## Finding a suitable surface energy among films with (11-20) faces

This search looked for a crystal among 13 films with (11-20) faces with a surface energy of 0.44 J/m², within 0.06 J/m². The surface energy was computed one candidate at a time, with MACE-MPA-0 in MACE. The following table gives the mean nearest-neighbour distance of the candidates, which had been calculated earlier.

```
candidate,crystal structure,film,mean nearest-neighbour distance (Å)
Ga5As4P(11-20),R3m,4.0 Å,2.40
SiGePbC(11-20),P3m1,7.6 Å,2.07
K4ZnAsP(11-20),R3m,14.1 Å,2.82
Cd3Te2Se(11-20),P3m1,6.9 Å,2.73
MgZnCdO3(11-20),P3m1,9.3 Å,2.07
Ga4InAs5(11-20),R3m,8.3 Å,2.49
AlCuO2(11-20),P6_3/mmc,7.1 Å,1.84
Al2Ni3Cu3(11-20),R-3m,8.1 Å,2.44
GaIn3As4(11-20),R3m,8.6 Å,2.59
CoCuSbAs(11-20),P3m1,3.8 Å,2.36
Al3PtIr(11-20),P3m1,4.2 Å,2.50
TaSiC2(11-20),P6_3mc,6.4 Å,1.88
CsIBr2(11-20),R-3m,12.8 Å,3.00
```

Earlier results for films with (11-20) faces showed that those with a larger mean nearest-neighbour distance mostly had a lower surface energy, and this was used to guide the choice of candidates.

The search began with Cd3Te2Se(11-20). Its surface energy came out as 0.19 J/m². To bring the value up, a candidate with a smaller mean nearest-neighbour distance was needed. The choice was GaIn3As4(11-20), at 2.59 Å, and its result was 0.44 J/m². This crystal was therefore the one sought, found after two runs.